To find at which share of S replaced by Te the gap between filled and empty levels of ZnS (wurtzite) comes to 3.877 eV, within 0.090 eV, we ran calculations with DD-r2SCANH in the unnamed code. The structures used here come from an earlier relaxation with HSE06. Calculations can be run only at the following settings: 0, 5.56, 12.5 and 25 %.

Starting at 25 %, the calculation gives 1.785 eV. The starting setting sat at the edge of what is available, and the value it produced is too low. That leaves only settings on one side. Running 12.5 % next gives 3.212 eV. The straight line through the last two points crosses the target at about 6.7 %. Running at 5.56 %, the closest available setting, gives 3.702 eV.

The result moved toward the target but did not reach it. Continuing in the same direction, the run at 0 % gives 3.938 eV. This meets the tolerance, and no further runs are needed. If one interpolates between the runs, the 3.877 eV mark would be hit at roughly 1.44 %.